One candidate at a time, the density of 14 crystals that contain hydrogen is calculated with PBE in VASP until one lies within 0.30 g/cm³ of 1.85 g/cm³.

Known in advance, the mean atomic mass of the candidates is shown below.

| candidate | mean atomic mass (u) |
|---|---|
| InH3 (Cu3Au type) | 29.46 |
| InHgH3 (P6_3/mmc) | 63.69 |
| Ta2H (C222) | 120.97 |
| BeH3 (Cu3Au type) | 3.01 |
| RhH3 (ReO3 type) | 26.48 |
| Ca2H5 (P2/m) | 12.17 |
| HfH3Cl (Cmcm) | 43.39 |
| CaH (rock salt) | 20.54 |
| ZrH (zinc blende) | 46.12 |
| ErH4 (Pm-3m) | 34.26 |
| Hf2H5 (P-6m2) | 51.72 |
| HgH (Fmmm) | 100.80 |
| AlH3 (R-3c) | 7.50 |
| BeGaH3 (cubic perovskite) | 16.35 |

Earlier results for crystals that contain hydrogen show that those with a higher mean atomic mass mostly have a higher density, and this guides the choice. The first candidate is Ta2H, with a density of 15.37 g/cm³. This is too high, so a crystal with a lower mean atomic mass is next: BeH3, with 3.01 u. It gives 1.18 g/cm³. According to a straight line through the last two points, a mean atomic mass of about 8.58 u should meet the target. The closest remaining choice, AlH3 at 7.50 u, gives 1.46 g/cm³. Since the result is below the target, the next candidate has a higher mean atomic mass. The choice is Ca2H5 (12.17 u), which gives 1.02 g/cm³. The result for Ca2H5 moved away from the target, against the rule of thumb, so the mean atomic mass is not all that counts. The search continues. With the result too low, CaH is chosen for its higher mean atomic mass of 20.54 u. It yields 2.00 g/cm³. Thus the crystal being looked for is found after five runs.